This search looks for a crystal with an effective hole mass of 2.10 mₑ, within 0.07 mₑ, among 13 crystals that contain nitrogen. Each candidate is calculated separately with vdW-DF-C09 as implemented in SIESTA 5.4.2. The candidates and their minimum direct gap, known from earlier calculations, are as follows.

| candidate | structure | minimum direct gap (eV) |
|---|---|---|
| ScAlN2 | P4/mmm | 0.64 |
| NaCNO | R3m | 4.61 |
| ZnSiN2 | R3m | 0.71 |
| ScGa5N6 | Cm | 2.09 |
| TiSiN2O | Cc | 2.60 |
| GeSnN2 | Ima2 | 1.46 |
| Ge2N2O | Cmc2_1 | 2.76 |
| MgGeN2 | R-3m | 2.52 |
| NaN3 | R-3m | 4.19 |
| GaN | wurtzite | 1.79 |
| Al3B3P2N4 | Cm | 1.60 |
| LiSiNO | Pca2_1 | 5.59 |
| YGa5N6 | Cm | 1.71 |

Earlier results show that for crystals that contain nitrogen the effective hole mass is mostly larger when the minimum direct gap is larger. The choice of candidates follows this trend.

Starting with ScAlN2, the calculated effective hole mass is 0.30 mₑ. As the result lies below the target, NaCNO is chosen next for its larger minimum direct gap of 4.61 eV. It yields 2.27 mₑ. Joining the two latest results by a straight line gives a minimum direct gap of roughly 4.27 eV for the target. Among those left, NaN3, with 4.19 eV, lies nearest. Its result is 2.05 mₑ. This meets the target: NaN3 gives 2.05 mₑ, after three runs.